## Screening crystals of space group Amm2 for a crystal with a given effective electron mass

Among 9 crystals of space group Amm2, we look for one with an effective electron mass of 0.844 mₑ, to within 0.030 mₑ. Calculations use PBE in VASP 6.6.1, one candidate per run. The table below lists the band gap for each candidate, taken from earlier calculations.

```
candidate      band gap (eV)
Ga3InN4                0.647
Ba2CaHf3O9             3.658
WMoTeO9                1.068
Zr3TiS8                0.500
MgTa2SnO8              2.193
KLuSn2O6               0.990
ZrHfSn2Pb4O12          2.205
Zr3HfO8                4.118
VGe2SbO6               1.566
```

Among crystals of space group Amm2, a larger band gap has mostly gone with a larger effective electron mass in earlier results, and this guides which candidate we try. The calculation for WMoTeO9, our first candidate, gives an effective electron mass of 0.339 mₑ. That's too low, so next is a crystal with a larger band gap: ZrHfSn2Pb4O12, at 2.205 eV. It gives 0.445 mₑ. The result is below the target, which points to a crystal with a larger band gap. For Ba2CaHf3O9, with a band gap of 3.658 eV, the value obtained is 0.598 mₑ. Because the result is too low, Zr3HfO8 is calculated next. Its band gap of 4.118 eV is larger, and it yields 0.861 mₑ. The result is close enough to 0.844 mₑ, so we have found the crystal we were after.